Which of 13 crystals of three elements has a maximum zone-centre phonon frequency without LO shift of 334 cm⁻¹, within 30 cm⁻¹? Maximum zone-centre phonon frequency without LO shift is calculated one candidate at a time with PET-OMat-S in UPET 0.3.1.

Volume per atom for each candidate, from earlier calculations:

| candidate | volume per atom (Å³) |
|---|---|
| HfW5N6 (C2/m) | 11.109 |
| NiPdGe2 (Pmn2_1) | 15.222 |
| CoAuSi4 (R-3m) | 15.278 |
| Hf6TaSi7 (C2/m) | 18.859 |
| MoTe3O12 (Im-3m) | 13.897 |
| In3Ni2Pd (Cmmm) | 18.727 |
| TaV2Ge6 (C222) | 15.424 |
| HfTa2C3 (Cmcm) | 11.598 |
| VMnO4 (Cmmm) | 10.038 |
| CsPbBr3 (cubic perovskite) | 43.332 |
| TiMoN2 (P-3m1) | 9.917 |
| Mg2MnB6 (C2/m) | 8.823 |
| Mn3Fe3Pt2 (P-4m2) | 12.944 |

Among crystals of three elements, a larger volume per atom has mostly gone with a lower maximum zone-centre phonon frequency without LO shift in earlier results. The choice follows this.

Start with TiMoN2. Its maximum zone-centre phonon frequency without LO shift is 562 cm⁻¹. To bring the result down, In3Ni2Pd was tried, having a larger volume per atom of 18.727 Å³. It gives 229 cm⁻¹. By a straight line through the last two points, the target lies near 15.949 Å³ in volume per atom. TaV2Ge6 (15.424 Å³) is nearest and gives 268 cm⁻¹. The last two results, joined by a straight line, reach the target at a volume per atom of approximately 9.834 Å³. The next candidate is therefore VMnO4 (10.038 Å³), giving 671 cm⁻¹. Linear estimate from the last two results: volume per atom about 14.542 Å³. Closest remaining is MoTe3O12, at 13.897 Å³, giving 913 cm⁻¹. Against the rule of thumb, MoTe3O12 lies further from the target. Volume per atom is not the whole story. Continuing. To bring the result down, CoAuSi4 was tried, having a larger volume per atom of 15.278 Å³. It gives 346 cm⁻¹. This crystal lies within tolerance of the target, and the search is complete.